Which of the crystals of four elements has the wanted formation energy?

Which of these 14 crystals of four elements has a formation energy of -2.5262 eV/atom, within 0.1000 eV/atom? To answer that, the candidates were calculated one at a time with SevenNet-0 in SevenNet 0.13.0. Here is the volume per atom of each candidate, taken from earlier calculations:

| candidate | volume per atom (Å³) |
|---|---|
| Cs2CuAsI6 (Fm-3m) | 39.1 |
| ZrHfGe2O8 (Pm) | 11.7 |
| Li3LaBiP (P3m1) | 21.3 |
| GaInSn2O6 (R3) | 13.1 |
| Ca6SiGeO2 (Imm2) | 21.3 |
| Hf2TaNbN4 (Pmm2) | 11.3 |
| K3AgH2N2 (R3m) | 18.8 |
| Ta3SbO8F4 (Fmmm) | 15.2 |
| Al3AuAs2Se2 (P-4m2) | 24.3 |
| Ba2CaSn3O9 (P-3m1) | 14.3 |
| AlGa5Sb5P (Cm) | 28.4 |
| Ba3SrTa2O9 (P-3m1) | 16.1 |
| NiAg4PdSn2 (Pm) | 17.7 |
| ZrHfTi2Si4 (Pm) | 16.3 |

For crystals of four elements, earlier results suggest a trend: the volume per atom and the formation energy tend to rise together, so those with a larger volume per atom mostly have a higher formation energy. This guides which one to pick.

The first candidate is Ca6SiGeO2, and its formation energy comes out at -1.5468 eV/atom.

This is more than the target, which points toward a smaller volume per atom. Ba2CaSn3O9, with 14.3 Å³, gives -2.1856 eV/atom.

That is too high, so the next candidate should have a smaller volume per atom: ZrHfGe2O8, with a volume per atom of 11.7 Å³. It gives -2.4744 eV/atom.

This crystal is the answer, since its result is within the tolerance of the target.